Calculations with PBE in Quantum ESPRESSO 7.5 are used to locate the biaxial strain in the (001) plane at which CaS (rock salt) has an electronic permittivity of 4.996, within 0.005. Calculations are available only at -1.5, -0.75, 0, +0.75 and +1.5 %.

The first run, at 0 %, gives 5.024.

A value above the target after one run leaves the direction open, so the next run is placed at +1.5 %. The result is 4.975.

A straight line through the last two runs reaches the target at about +0.86 %. The nearest available setting is +0.75 %, which gives 4.998.

This lies within the tolerance, and the search ends after three runs.